Tuning the mean nearest-neighbour distance of MgHgO2 (R-3m) by strain along [0001] under uniaxial stress

I sought the strain along [0001] under uniaxial stress at which the mean nearest-neighbour distance of MgHgO2 (R-3m) comes to 2.028 Å with a tolerance of 0.001 Å, running PBEsol calculations in Quantum ESPRESSO at several settings. Calculations are available only at the following settings: -1.2, 0, +1.2 and +2.4 %.

The first run, at 0 %, gives 2.008 Å.

It is known that stretching a crystal usually moves its atoms apart. With the current value too low, this points me towards +2.4 %, where the result is 2.028 Å.

That is close enough to 2.028 Å, and the search is complete.